A target transverse speed of sound among crystals that contain vanadium

Calculations with PBE in VASP 6.6.1 are run on 10 crystals that contain vanadium in turn. The aim is a transverse speed of sound of 2.370 km/s. The tolerance is 0.100 km/s. The mean atomic mass of every candidate is already known and is listed below.

```
candidate	mean atomic mass (u)
ScV2BrN2 (P-6m2)	42.5
V6NiCu (Pm-3)	53.5
Ta2VOs (Heusler)	150.8
VN (rock salt)	32.5
Ta2VMn (P2/m)	116.9
VCu3Se3S (R3m)	63.8
TiVSi2 (Pmmm)	38.7
VB (rock salt)	30.9
Na4VSbAs4 (I222)	56.4
VWN2 (P-6m2)	65.7
```

Among crystals that contain vanadium, a higher mean atomic mass mostly goes with a lower transverse speed of sound. The search uses this to choose the next candidate.

The search starts with TiVSi2. The result is 3.498 km/s. The value is too high. VWN2 is calculated next, because its mean atomic mass of 65.7 u is higher. The result is 4.429 km/s. For VWN2, the value went the wrong way. The mean atomic mass alone does not determine the result. The search goes on. Since the value is too high, the next crystal needs a higher mean atomic mass. Ta2VMn has a mean atomic mass of 116.9 u. Its calculated value is 2.416 km/s. The sought crystal has been found. No further candidates are checked.